### Search over strain along [0001] under uniaxial stress for a target mean nearest-neighbour distance in Mg3Zn2O5 (R-3m)

Our aim was to locate the strain along [0001] under uniaxial stress at which Mg3Zn2O5 (R-3m) has a mean nearest-neighbour distance of 2.129 Å, allowing a deviation of 0.001 Å, and we did this through a series of PBE calculations in VASP 6.6.1. The calculations could only be carried out at -1.5, 0, +1.5 and +3 %, so the answer has to be read from these settings.

A first run at 0 % yielded 2.134 Å.

The value obtained so far was too high, and since stretching a crystal usually moves its atoms apart, the search moved to −1.5 %, which gave 2.129 Å. That is close enough to the target of 2.129 Å, and no further runs were needed.